## The bulk modulus of CdSe (wurtzite) as a function of the share of Se replaced by S

Using VASP 6.6.1 with PBEsol, we search for the share of Se replaced by S at which the bulk modulus of CdSe (wurtzite) comes to 52.30 GPa within 0.50 GPa. Runs can be carried out at 0, 25, 50, 75 and 100 % but not in between or beyond these settings.

A first calculation at 50 % yields 56.42 GPa. The result lies above the target. To learn which way to go, we add a run at 100 %, which gives 61.51 GPa. A linear estimate from the last two results puts the target near 10 %. We therefore run at 0 %, the closest available setting, and obtain 52.26 GPa. This meets the tolerance, and the search ends here, having taken three runs in total.

The runs discussed so far are gathered below, listed in the sequence in which they were done.

```
share replaced (%)  bulk modulus (GPa)
50                               56.42
100                              61.51
0                                52.26
```